Search for the biaxial strain in the (0001) plane that yields a specified maximum zone-centre phonon frequency without LO shift in Al4Sb3As (R3m)

The question addressed here is which biaxial strain in the (0001) plane yields a maximum zone-centre phonon frequency without LO shift of 344 cm⁻¹ for Al4Sb3As (R3m), within 1 cm⁻¹. It is answered by PBEsol calculations in the unnamed code. The set of settings for which runs are possible is limited to 0, +1, +2 and +3 %.

The first calculation, at 0 %, gives 353 cm⁻¹. With the first run placed at the extreme setting and its value too high, all remaining candidates lay on one side. Of these, +2 % was calculated next and yielded 347 cm⁻¹. A linear estimate from the last two runs places the target at about +3.0 %. The calculation is therefore performed at +3 %, the closest available setting, and yields 344 cm⁻¹. The target value, 344 cm⁻¹, is thus reached within the tolerance, and the search was stopped.